At which pressure does the volume per atom of TaCrAlC (P-3m1) reach 12.143 Å³, within 0.050 Å³? Calculations with r2SCAN in GPAW answer this. The choice is limited to 0, 5, 10, 15 and 20 GPa, since runs are possible only there.

The search starts at 0 GPa, which gives 12.681 Å³. 10 GPa comes next and gives 12.127 Å³. It was chosen because the value so far is too high and pressure lowers the volume per atom. This is within the tolerance, so the search ends after two runs.